**Target volume per atom for AlInP2 (P-4m2): a search over strain along [001] under uniaxial stress**

I search for the strain along [001] under uniaxial stress that brings the volume per atom of AlInP2 (P-4m2) to 22.86 Å³ ± 0.01 Å³, calculating with PET-OMat-S+D3(BJ) in UPET. Runs are available at 0, +0.8, +1.6 and +2.4 % and at no other settings.

My first run is at 0 %. It gives 22.69 Å³. So far the result is too low. Because stretching a crystal usually gives it more volume, the next run used +1.6 %. It gives 22.80 Å³. From a straight line through the last two points, the target lies at roughly +2.47 %. I use +2.4 % and get 22.86 Å³. This result lies within the tolerance of the target, and I stop after three runs.